A search of films that contain sulfur for a target ionisation energy

This section shows how to search a set of 11 films that contain sulfur for an ionisation energy of 3.29 eV, within 0.08 eV. The ionisation energy of each candidate is calculated in turn with r2SCAN in VASP.

The following table gives the mean nearest-neighbour distance for every candidate. These values were obtained in earlier calculations.

| candidate | crystal structure | film | mean nearest-neighbour distance (Å) |
|---|---|---|---|
| K2S(111) | antifluorite | 4.2 Å | 3.2081 |
| Pb4TeSe2S(001) | C2/m | 21.3 Å | 2.9147 |
| Mg2SeS(110) | P4/mmm | 8.0 Å | 2.5990 |
| PbSO3(010) | P2_1/m | 8.1 Å | 1.7277 |
| SrS(001) | rock salt | 17.9 Å | 3.0008 |
| Na4SeS(101) | P4/mmm | 15.3 Å | 2.8352 |
| K2S3(100) | Cmc2_1 | 10.8 Å | 2.5026 |
| PbSnS2(010) | Amm2 | 6.2 Å | 2.5429 |
| Pb4TeSeS2(100) | C2/m | 14.1 Å | 2.8226 |
| AlGaS3(010) | Cc | 6.4 Å | 2.2328 |
| KInS2(11-20) | R-3m | 5.9 Å | 2.6626 |

Within films that contain sulfur, earlier results show that the ionisation energy is mostly lower when the mean nearest-neighbour distance is larger. This observation guides the choice that follows.

1. To begin with, we calculate Pb4TeSeS2(100) and find an ionisation energy of 5.54 eV.
2. The result lies above the target. We therefore turn to K2S(111), which has a larger mean nearest-neighbour distance of 3.2081 Å, and obtain 3.24 eV.

We have found a suitable crystal: K2S(111), with 3.24 eV. This took two runs altogether.